## Search over pressure for a set lattice parameter b of Al3Ga3As2N4 (Amm2)

The question is which pressure brings the lattice parameter b of Al3Ga3As2N4 (Amm2) to 3.0252 Å, within 0.0100 Å. Calculations with PBE in CP2K answer it. The set of possible settings is limited to 0, 5, 10 and 20 GPa.

First setting: 0 GPa. Result: 3.2537 Å. The value so far is too high. It is known that pressure usually shortens the lattice parameters. This points to 5 GPa. The run there gave 3.1769 Å.

Right direction, too small a step. The next setting is 20 GPa. It yields 3.0192 Å. This is within the tolerance. The search ends.